Finding the pressure at which SnBr4 (P2_1/c) reaches a target effective electron mass

Find the pressure at which SnBr4 (P2_1/c) has an effective electron mass of 0.454 mₑ, within 0.010 mₑ. The runs use rev-vdW-DF2 in VASP. Runs are possible only at 0, 2, 4 and 6 GPa.

Run 1, at 0 GPa, gives 0.595 mₑ.

Since the first run sat at the end of the range and came out too high, the search can move in one direction only. Step: 2 GPa, giving 0.447 mₑ.

This matches 0.454 mₑ within the tolerance, which ends the search.

By interpolating between runs, the value 0.454 mₑ itself falls at about 1.91 GPa.